Search among crystals that contain gold for a target mean nearest-neighbour distance

This section searches 13 crystals that contain gold for a mean nearest-neighbour distance of 2.8667 Å, within 0.0100 Å. Calculations are done individually with UPET, using PET-OMat-S. Known values of the mean atomic mass for all candidates are given in the following table.

```
candidate   structure  mean atomic mass (u)
GaCu2Au       Heusler                  98.4
MnInNiAu        P-43m                 106.4
In2Cu2AgAu      P-6m2                 110.3
Au3Ge           Fm-3m                 165.9
Ag5AuSn2         Pmm2                 121.7
Cu2AuSn          Amm2                 110.7
ZnNiAuRh        F-43m                 106.0
CuAuSn2         P-31m                 124.5
In2CuAuSn6         C2                 120.2
Cu4AuPd3         Pmm2                  96.3
Sc2Au2Sn       P4/mbm                 120.5
AuRhPb4          I422                 188.1
Al3Au          I4/mmm                  69.5
```

In earlier results for crystals that contain gold, mean atomic mass and mean nearest-neighbour distance mostly increase together. Candidates are chosen accordingly. First run: AuRhPb4, with a mean nearest-neighbour distance of 2.9996 Å. Too high. Moving to a lower mean atomic mass, the next run is CuAuSn2 (mean atomic mass 124.5 u), with a result of 2.7373 Å. A linear estimate from the last two results gives a mean atomic mass of roughly 155.9 u. The closest remaining candidate is Au3Ge (165.9 u), with a result of 2.8703 Å. This crystal is the one sought, and the search ends.